This search covers 9 crystals that contain selenium and looks for a shear modulus of 22.7 GPa within 1.0 GPa, using PBE+D3(BJ) as implemented in the unnamed code for one candidate after another.

Earlier calculations give the volume per atom for each candidate, as listed below.

```
candidate          volume per atom (Å³)
PtSeS (P3m1)                     18.412
GaInSe3 (R3m)                    25.415
SeS2 (C2)                        23.670
P4SeS5 (Cm)                      19.097
Ta3NbSeS7 (P3m1)                 18.707
Bi4Te5Se (R3m)                   32.660
Hf3Se5S (Cm)                     23.902
ZrSe2 (CdI2 type)                24.334
Mo3Se2S4 (Cm)                    18.009
```

Earlier results for crystals that contain selenium show that those with a larger volume per atom mostly have a lower shear modulus. We use this to guide the choice among the candidates.

For GaInSe3, the first candidate, the shear modulus is 17.6 GPa.

Since we fell short, we look for a smaller volume per atom. SeS2, at 23.670 Å³, gives 11.5 GPa.

The result for SeS2 moved away from the target, against the rule of thumb, so the volume per atom is not all that counts. We carry on with the search. To bring the value up we choose a smaller volume per atom: P4SeS5 has 19.097 Å³ and gives 22.7 GPa.

The result lies within the tolerance, so this crystal is the one we wanted.